This search looks for the biaxial strain in the (001) plane that brings the density of TaNbSe8 (P422) to 6.228 g/cm³ (tolerance 0.020 g/cm³). Calculations use PBE in Quantum ESPRESSO. The available settings are limited to 0, +0.8, +1.6 and +2.4 %, and the answer must be sought among these.

Starting point +0.8 %, result 6.374 g/cm³. With the value too high and knowing that stretching a crystal usually lowers its density, we step over to +1.6 %. That run gives 6.284 g/cm³. From a straight line through the two latest results, the target should be near +2.10 %. At +2.4 %, the closest option, the result is 6.194 g/cm³. Between +1.6 % and +2.4 %, which sit next to each other among the available settings, the result passes through 6.228 g/cm³, but neither run lands within the tolerance. We keep +2.4 % as the closest, at 6.194 g/cm³. Drawing a straight line between the two gives about +2.10 % for the target.

To keep track, the runs just described are listed here in the order they were made.

<table>
<tr><th>strain (%)</th><th>density (g/cm³)</th></tr>
<tr><td>0.8</td><td>6.374</td></tr>
<tr><td>1.6</td><td>6.284</td></tr>
<tr><td>2.4</td><td>6.194</td></tr>
</table>